# Search over the share of Zr replaced by Hf for a target lattice parameter b of ZrSnS4 (Imma)

At which share of Zr replaced by Hf does the lattice parameter b of ZrSnS4 (Imma) come to 7.3045 Å, within 0.0040 Å? This is determined with r2SCAN in VASP 6.6.1. No settings other than 0, 25, 50, 75 and 100 % were considered in the runs.

The search is started at 50 %, which gives 7.3468 Å. The value exceeds the target, but the direction of change cannot be told from a single run. A further run at 25 % gives 7.3681 Å. The target is estimated at about 100 % by a straight line through the last two points. A run at 100 %, the nearest available setting, gives 7.3023 Å. With this, the tolerance is satisfied. In total, three runs were made.